Finding the biaxial strain in the (001) plane at which B4PN3 (Cm) has the required density

At which biaxial strain in the (001) plane does the density of B4PN3 (Cm) reach 3.249 g/cm³, within 0.007 g/cm³? This is answered with GFN1-xTB calculations in tblite. Calculations can be carried out only at the following settings: -1.5, -0.75, 0, +0.75 and +1.5 %.

Starting at +1.5 %, the result is 3.179 g/cm³. At this stage the value is too low. Given that stretching a crystal usually lowers its density, 0 % is the setting to try next, and it gives 3.249 g/cm³. Here the result falls within the tolerance, which concludes the search.